GaIn3Se4 (P3m1): the strain along [1-100] under uniaxial stress required for a specified transverse strain

The question addressed here was at which strain along [1-100] under uniaxial stress the transverse strain of GaIn3Se4 (P3m1) would equal -0.3 % to within 0.1 %. It was answered with PET-OMat-S+D3(BJ) calculations in UPET 0.3.1. The grid of settings comprised -2.4, -1.2, +1.2 and +2.4 % only.

At +2.4 %, the initial calculation yielded -0.6 %. The value obtained so far was too low. Since a crystal that is stretched in one direction usually shrinks across it, the next run used +1.2 %, which gave -0.3 %. The result met the target of -0.3 % within the tolerance, so no further runs were made.